Strain along [110] under uniaxial stress needed for a given mean nearest-neighbour distance in InP (zinc blende)

For InP (zinc blende), the strain along [110] under uniaxial stress is sought at which the mean nearest-neighbour distance comes to 2.5380 Å (within 0.0006 Å). The runs use PBEsol in VASP 6.6.1. Runs are possible only at the following settings: -1.5, -1, -0.5 and 0 %.

Starting at 0 %, the result is 2.5457 Å. The result so far is too high. As stretching a crystal usually moves its atoms apart, the search moves to −0.5 %, which yields 2.5425 Å. The last two runs give a linear estimate of about −1.20 %. At −1 %, the nearest available setting, the result is 2.5394 Å. The change was in the right direction but too small, so the next run is further on, at −1.5 %. It gives 2.5364 Å. No setting meets the target. −1.5 % and −1 % are neighbours whose results bracket 2.5380 Å, but neither lies within the tolerance. The closer is −1 %, with 2.5394 Å. A straight line between the two reaches 2.5380 Å at about −1.23 %.